Using UPET with PET-OMat-S, runs at several settings were made to find the pressure at which the density of TiSiGe (P2) is 5.437 g/cm³, within 0.020 g/cm³. Only the settings 0, 4, 8 and 12 GPa were available for the runs.

At 8 GPa, the first calculation gives 5.756 g/cm³. It is known that pressure raises the density. As the current value was too high, this pointed towards 4 GPa, and that run returned 5.598 g/cm³.

The last two runs give a straight line that meets the target at roughly −0.1 GPa, and the run at the closest available setting, 0 GPa, gives 5.424 g/cm³. Since this result lies within the tolerance, the search was complete after three runs.